**Which share of Mo replaced by Nb gives MoN (NiAs type) the wanted density**

Question: at which share of Mo replaced by Nb does the density of MoN (NiAs type) reach 8.50 g/cm³, within 0.06 g/cm³? Calculations with PET-MAD-S 1.6 in UPET 0.3.1 answer it. Runs are available only at 0, 33.3, 50, 83.3 and 100 %.

Starting at 83.3 % gives 8.32 g/cm³.

The value is below the target. With one run the direction is not known, so the second run is at 50 %. Result: 8.64 g/cm³.

No setting meets the target. The target of 8.50 g/cm³ lies between the results for 50 % and 83.3 %, but neither is within the tolerance. The closest is 50 %, with 8.64 g/cm³. A straight line between the two results reaches 8.50 g/cm³ at about 65 %.